The shortest interatomic distance of InN (wurtzite) was calculated with the unnamed plane-wave code at the PBEsol level for several values of the uniaxial strain along y, until a value of 2.178 Å was reached within 0.002 Å. Runs can be performed only at the settings -0.44, 0, +1.41, +2.87 and +5.93 %, and no intermediate values are accessible.

At +5.93 %, a value of 2.196 Å was obtained. The value obtained so far was too high. Since stretching a crystal usually moves its atoms apart, the search moved to +1.41 %, which gave 2.166 Å.

The target is reached at about +3.22 % according to a straight line through the last two results. At +2.87 %, the closest available setting, 2.177 Å was found. The deviation from the target of 2.178 Å is smaller than the tolerance, and the search was stopped at this point.